# A crystal with a chosen ionisation energy among films with (010) faces

Among 12 films with (010) faces, one with an ionisation energy of 5.294 eV is sought. The tolerance is 0.100 eV. Candidates are calculated one after the other with PBE in VASP 6.6.1.

Earlier calculations give the mean nearest-neighbour distance of each candidate. The table lists them.

```
candidate         crystal structure    film  mean nearest-neighbour distance (Å)
HfO2(010)                    P2_1/c   7.8 Å                               2.0146
CdSb4(010)                   P2_1/c  12.1 Å                               2.8661
AlGaSbAs(010)                    Cm   6.3 Å                               2.5283
Al4SbAsP2(010)                   Cm   8.1 Å                               2.4088
Cs3ClO(010)                    Pnma   9.0 Å                               2.8159
TiGeO4(010)                    Cmmm   9.8 Å                               1.8997
MgZn2O3(010)                   Imm2  19.6 Å                               1.9693
Zn3CdHg2Se6(010)                 Cm  19.0 Å                               2.5175
NbVO5(010)                       Cm   3.7 Å                               1.7472
AlBN2(010)                       Cm   8.2 Å                               1.5715
Pb5Se4S(010)                   Immm   9.3 Å                               2.9918
CsRbLu2Se4(010)                C2/m   8.4 Å                               2.9148
```

The candidates are films with (010) faces. For such films with (010) faces, earlier results link a larger mean nearest-neighbour distance with a lower ionisation energy in most cases. The choice relies on this link.

1. The opening candidate is CdSb4(010), with a result of 4.448 eV.
2. The result is below the target. So a crystal with a smaller mean nearest-neighbour distance comes next: AlGaSbAs(010), at 2.5283 Å. It yields 5.138 eV.
3. The last two results define a straight line. It reaches the target at a mean nearest-neighbour distance of roughly 2.4519 Å. Al4SbAsP2(010), at 2.4088 Å, is the nearest remaining crystal. It yields 5.338 eV.

This crystal is the one sought. The search ends.